Setting the mean nearest-neighbour distance of V2C (CdI2 type) by thickness of a film with (10-10) faces

For V2C (CdI2 type), the thickness of a film with (10-10) faces is varied until the mean nearest-neighbour distance lies within 0.0010 Å of 1.9588 Å. The mean nearest-neighbour distance at each setting is calculated with PBEsol in Quantum ESPRESSO. Runs are available only at 5, 7.5, 9.9 and 12.4 Å.

The search starts at 7.5 Å, where the value is 1.9739 Å. Too high, but one run gives no direction. A second run at 5 Å yields 1.9591 Å. The value falls inside the tolerance, and the search ends here.